We search 10 crystals of two elements for a minimum direct gap of 0.93 eV, allowing 0.20 eV. The minimum direct gap of each candidate is computed separately with LAK in VASP 6.6.1. All crystals entered the calculations in structures previously relaxed with PBE. The mean atomic masses of the candidates, known in advance, are:

| candidate | structure | mean atomic mass (u) |
|---|---|---|
| Ga2Se3 | Cc | 75 |
| Y2O3 | Pbcn | 45 |
| BaS2 | Cmmm | 67 |
| SiO2 | Pna2_1 | 20 |
| Al2O3 | C2/m | 20 |
| TiO2 | C2/m | 27 |
| AlP | wurtzite | 29 |
| ZnSb | Pbca | 94 |
| SiO2 | P2_13 | 20 |
| WO3 | Im-3 | 58 |

For crystals of two elements, earlier results link a higher mean atomic mass to a smaller minimum direct gap in most cases. Candidates are picked with this in mind.

The calculation for SiO2 (P2_13), the first candidate, yields a minimum direct gap of 5.84 eV. Too high. The next choice is Ga2Se3, whose mean atomic mass of 75 u is higher, and its result is 1.74 eV. A straight line through the last two results puts the target at a mean atomic mass of about 86 u. Of the remaining candidates, ZnSb comes nearest (94 u), and it gives 0.79 eV. The result is close enough to 0.93 eV, and this crystal completes the search.